Among 10 crystals of space group Cmcm, the aim was a volume per atom of 12.94 Å³ to within 0.60 Å³. Each candidate was calculated in turn with PBEsol in VASP. Each candidate's mean atomic mass, known beforehand, is listed here.

<table>
<tr><th>candidate</th><th>mean atomic mass (u)</th></tr>
<tr><td>K2AuAs</td><td>87.5</td></tr>
<tr><td>LaNi</td><td>98.8</td></tr>
<tr><td>CsAuO</td><td>115.3</td></tr>
<tr><td>RbAuSe</td><td>120.5</td></tr>
<tr><td>SrNbO3</td><td>45.7</td></tr>
<tr><td>CuAgS</td><td>67.8</td></tr>
<tr><td>NaAgS</td><td>54.3</td></tr>
<tr><td>YRe2GeC</td><td>109.2</td></tr>
<tr><td>YBiSeO2</td><td>81.8</td></tr>
<tr><td>ScBiSO2</td><td>63.6</td></tr>
</table>

Among crystals of space group Cmcm, earlier results had shown that the volume per atom was mostly larger where the mean atomic mass was higher. We used this to pick candidates.

1. The volume per atom of NaAgS, the first candidate, was 20.64 Å³.
2. The value exceeded the target, so we moved to a lower mean atomic mass and took SrNbO3 (45.7 u), which gave 12.55 Å³.

That matched the target of 12.94 Å³, so the search stopped after two runs.